Calculations with PBE in VASP 6.6.1, one candidate at a time, are used to find which of 16 crystals that contain rhenium has a Fermi velocity of 4.39 ×10⁵ m/s, within 0.20 ×10⁵ m/s. For each candidate, the mean atomic mass is known in advance. It is listed here.

| candidate | structure | mean atomic mass (u) |
|---|---|---|
| TaCoRe | P3m1 | 142.0 |
| ReW | Cmmm | 185.0 |
| ZnNi2Re | Pmmm | 92.2 |
| ZnAgRe2 | P4/mmm | 136.4 |
| ZnRe | CsCl type | 125.8 |
| ReMo | CsCl type | 141.1 |
| InAgRe2 | P4/mmm | 148.8 |
| ReMo | P3m1 | 141.1 |
| GaNiPtRe | F-43m | 127.4 |
| TaVRe2 | P2/m | 151.1 |
| RhRe | P4/mmm | 144.6 |
| TiTaRe2 | Heusler | 150.3 |
| GaAgRe2 | P4/mmm | 137.5 |
| TiTaRe2 | P2/m | 150.3 |
| Ni2ReSn | Heusler | 105.6 |
| TiRe | Cmmm | 117.0 |

Earlier calculations on crystals that contain rhenium show that the Fermi velocity mostly increases with the mean atomic mass. This rule, which we apply only to crystals that contain rhenium, guides the choice. A calculation for ZnNi2Re comes first and yields 2.61 ×10⁵ m/s. We are below the target, so we move to TiRe, with a higher mean atomic mass of 117.0 u. Its result is 4.47 ×10⁵ m/s. Since this crystal meets the target, the search is finished after two runs.